Which of the 10 crystals that contain aluminium has a formation energy of −0.7425 eV/atom, give or take 0.0600 eV/atom? I checked one candidate at a time with PBEsol calculations in VASP.

For each candidate, the volume per atom is known from previous calculations:

| candidate | structure | volume per atom (Å³) |
|---|---|---|
| Mg3Al2N4 | C2/c | 10.80 |
| ScAlIn2N4 | P3m1 | 13.90 |
| Al5B3N8 | Cm | 8.67 |
| Hf3Ti3Al2Pt | Amm2 | 18.15 |
| AlGaIn2Sb4 | P3m1 | 31.75 |
| Al5InSb2As4 | Pm | 25.78 |
| BaAlGaH2O3 | P-62c | 12.72 |
| Ti3Ta3Al2C4 | P3m1 | 12.78 |
| AlGaCu2O4 | R-3m | 10.43 |
| AlGa4In3N8 | Pm | 12.72 |

For crystals that contain aluminium, previous results suggest that the volume per atom and the formation energy mostly rise together. Candidates with a larger volume per atom should therefore have a higher formation energy, and I chose on that basis.

The first candidate was Mg3Al2N4, and its formation energy came out as −1.0633 eV/atom.

To bring the value up, I chose Ti3Ta3Al2C4, with a larger volume per atom of 12.78 Å³, and it gave −0.7573 eV/atom.

That matches the target of −0.7425 eV/atom, so the search among the crystals ended here after two runs.